The target is an in-plane stress of 0.76 GPa for SiGe (Cm), with a tolerance of 0.10 GPa. The setting varied is biaxial strain in the (001) plane, and each point is calculated with CHGNet 0.3.0 in the chgnet package. Runs are restricted to -1.6, -0.8, +0.8 and +1.6 %, with no intermediate settings possible.

The search begins at -1.6 %, with a result of -1.34 GPa.

Because more stretching needs more tensile stress, a value that is too low points to -0.8 % as the next setting. That run gives -0.57 GPa.

By a linear estimate, the target lies at about +0.58 %. The next run uses +0.8 %, the nearest available, and gives 0.42 GPa.

A linear estimate from the last two points gives about +1.35 %. The closest setting available, +1.6 %, gives 0.72 GPa.

This meets the target: at +1.6 % the value is 0.72 GPa, after four runs.